To answer at which biaxial strain in the (001) plane the in-plane stress of HfTeF2 (P4/mmm) reaches 2.40 GPa within 0.50 GPa, runs with PET-MAD-S 1.6 in UPET are carried out. Only the settings -2, -1, +1 and +2 % were available for the runs.

With -2 % as the first setting, the result is -5.16 GPa.

It is known that more stretching needs more tensile stress. With the present value too low, the next run therefore uses +1 %, which yields 2.19 GPa.

Here the tolerance is met, and the search stops after two runs in total.